# Ca2ZrTiO6 (P4/mmm): density against pressure

We look for the pressure at which Ca2ZrTiO6 (P4/mmm) has a density of 4.018 g/cm³. A deviation of up to 0.010 g/cm³ is accepted. Each run is a PBE calculation with Quantum ESPRESSO. Runs can be done at 0, 3, 6 and 9 GPa and nowhere else. Any answer has to come from one of these settings.

At 9 GPa, the first calculation gives 4.231 g/cm³. The search stands at a value that is too high. It is known that pressure raises the density. Following that, the next setting is 3 GPa. It gives 4.097 g/cm³. The last two runs suggest, by a straight line, a setting of about -0.5 GPa. The closest we can use is 0 GPa. It gives 4.024 g/cm³. That is within the tolerance of the target. The search ends here.